Here the question is which of 12 crystals of space group P4/mmm that contain iodine has an effective hole mass of 8.3 mₑ, within 0.1 mₑ. To answer it, I calculate the effective hole mass with PBEsol in GPAW, one crystal at a time. I start from the minimum direct gap of each candidate, known from earlier calculations:

| candidate | minimum direct gap (eV) |
|---|---|
| Cs2SnPbI6 | 0.5 |
| NaInICl | 0.8 |
| SrLi4Se2I2 | 2.0 |
| Li2SnPbI6 | 0.4 |
| CsGeI2F | 0.5 |
| K4HI3 | 3.4 |
| Sc2BiIO4 | 2.3 |
| RbPbI2Br | 1.1 |
| SrAg4Se2I2 | 0.9 |
| Tl2IBr | 1.4 |
| LiTlI2 | 1.8 |
| TlPbI2Br | 1.0 |

For crystals of space group P4/mmm that contain iodine, earlier results suggest that the effective hole mass is mostly larger where the minimum direct gap is larger. I let this guide the search.

For LiTlI2, the first crystal I calculate, the result is 0.5 mₑ.

Since the value is too low, I choose a crystal with a larger minimum direct gap, namely K4HI3 at 3.4 eV. Its result is 8.3 mₑ.

That matches the target of 8.3 mₑ, and I stop after two runs.